Among 11 crystals of space group P4/mmm that contain tin, one with an elastic constant C44 of 68 GPa (tolerance 3 GPa) is sought. The elastic constant C44 is calculated candidate by candidate using PBEsol in the unnamed code.

Earlier calculations give the following volume per atom for the candidates:

```
candidate    volume per atom (Å³)
SrSn2PbO6                    13.4
Co2NiSn                      12.4
AgAu2Sn                      18.7
Ba2ZrSnO6                    14.3
SnSF2                        21.1
HgSnPb2Te4                   31.3
Sn2SeS                       25.1
CaTi2SnO6                    11.6
CuPd2Sn                      15.1
CoCuSn4                      20.2
Ba4Zr3SnO12                  14.5
```

For crystals of space group P4/mmm that contain tin, previous results suggest that the elastic constant C44 is mostly lower when the volume per atom is larger, and the candidates are chosen with this in mind. First, SnSF2 is calculated: 19 GPa. Too low, so SrSn2PbO6 is chosen next for its smaller volume per atom of 13.4 Å³. Its result is 81 GPa. A straight line through the last two results puts the target at a volume per atom of about 15.0 Å³. Of the candidates left, CuPd2Sn comes nearest (15.1 Å³), and it gives 66 GPa. This is the crystal that matches 68 GPa, so the search finishes here.